**Target effective hole mass search in single layers that contain selenium**

Sought here is a crystal among 13 single layers that contain selenium with an effective hole mass of 0.16 mₑ, within 0.02 mₑ. Values come from PBE+D3(BJ) in GPAW, one candidate at a time.

From earlier calculations, each candidate has a known minimum direct gap:

```
candidate      minimum direct gap (eV)
ZrHf3Se3S5                         0.7
MoSe2                              1.5
BiAsTeSe2                          1.2
W2MoSe2S4                          1.7
Mo2SeS3                            1.7
ScSb3Te4Se2                        1.0
Hf2SnSe3S3                         0.9
ZrHf4Se10                          0.5
Ga2InSe2S                          2.0
AlGaIn2Te2Se2                      1.2
Zr2Se3S3                           0.5
Hf2SeS3                            0.9
Hf3TeSe5                           1.3
```

For single layers that contain selenium, a larger minimum direct gap has mostly gone with a larger effective hole mass in earlier results. The choice is guided by that.

1. The first candidate is W2MoSe2S4, and its effective hole mass comes out as 0.52 mₑ.
2. Above target, so the search moves to a smaller minimum direct gap: Hf3TeSe5 at 1.3 eV gives 0.16 mₑ.

This is the crystal that was looked for. It meets 0.16 mₑ, and the search needed two runs.